**The mean nearest-neighbour distance of crystals of space group P-4m2 that contain oxygen: looking for a target value**

Which of 15 crystals of space group P-4m2 that contain oxygen has a mean nearest-neighbour distance of 2.0584 Å, within 0.0200 Å? To find out, the mean nearest-neighbour distance was calculated for one candidate after another with PBEsol in VASP 6.6.1. Below is a table of the candidates with their mean atomic mass, which is already known.

```
candidate      mean atomic mass (u)
Li4Hf2SiGeO10                 35.86
Zr3NbO8                       41.21
Rb4Al3GaO8                    38.78
ZrVO4                         34.36
HfSiO4                        45.10
SnSiO4                        35.13
Li4Ti2SiPbO10                 28.82
SiGe3O8                       31.16
Cd2SeO                        79.95
ZrNbSi2O8                     30.69
Na4InBH8Cl2O8                 17.69
Rb4AlGa3O8                    44.13
MgSnO2                        43.75
ZrTi2NbO8                     33.99
ZrHfO4                        55.62
```

For crystals of space group P-4m2 that contain oxygen, earlier results suggest that a higher mean atomic mass usually goes with a larger mean nearest-neighbour distance. This trend helped to decide which candidate to try next. I began with MgSnO2, which gives 2.0831 Å. Since the result is too high, I moved to Zr3NbO8, whose mean atomic mass is lower at 41.21 u, and this gives 2.0672 Å. This is close enough to 2.0584 Å to meet the tolerance, so this crystal is the one that was wanted.